It was to be determined at which biaxial strain in the (001) plane the strain normal to the plane of Na2S (antifluorite) comes to 0.553 % within 0.100 %. Calculations were performed with Quantum ESPRESSO 7.5 at the PBEsol level. Only the settings -2, -1, +1 and +2 % can be used for the runs.

The starting point was -2 %, for which 1.250 % was found. A value that is too high has been obtained up to this point. Since a crystal that is stretched in a plane usually gets thinner across it, the setting -1 % is selected next, and the result is 0.614 %. This lies within the tolerance, and the search is ended.